Search among crystals of space group P2_1/c for a target density

A search was made among 11 crystals of space group P2_1/c for a density of 7.58 g/cm³, within 0.20 g/cm³, with each candidate calculated in turn using PBEsol in VASP 6.6.1.

For all candidates, the mean atomic mass was available beforehand. The values are listed below.

| candidate | mean atomic mass (u) |
|---|---|
| VTeO4 | 40.42 |
| LaCuTeS | 90.53 |
| SrSnO2 | 59.58 |
| La2Se2O | 90.35 |
| Ni3P2O8 | 28.16 |
| PbS2O5 | 43.91 |
| Pb2O3 | 92.48 |
| IrAs2 | 114.02 |
| AgSb2 | 117.13 |
| La2ZrPbO6 | 67.22 |
| LiAgCO3 | 29.14 |

Earlier results for crystals of space group P2_1/c showed that those with a higher mean atomic mass mostly had a higher density, and this guided the choice of candidates.

Starting with LiAgCO3, the calculation gave 4.11 g/cm³. The value lay below the target, so the search moved to a higher mean atomic mass. For La2Se2O, with 90.35 u, the calculation gave 6.29 g/cm³. To raise the result, a candidate with a higher mean atomic mass was selected, namely IrAs2 (114.02 u). It gave 10.84 g/cm³. By a linear estimate from the two latest results, the target corresponds to a mean atomic mass of about 97.06 u. The closest remaining candidate, Pb2O3 at 92.48 u, yielded 10.00 g/cm³. To lower the result, a candidate with a lower mean atomic mass was selected, namely LaCuTeS (90.53 u). It gave 6.65 g/cm³. The search, which comprised five runs in total, did not produce the wanted crystal. Its guiding rule and the results obtained up to that point required a mean atomic mass from 90.53 u to 92.48 u, and no remaining candidate met this condition. The nearest result, 6.65 g/cm³, belonged to LaCuTeS.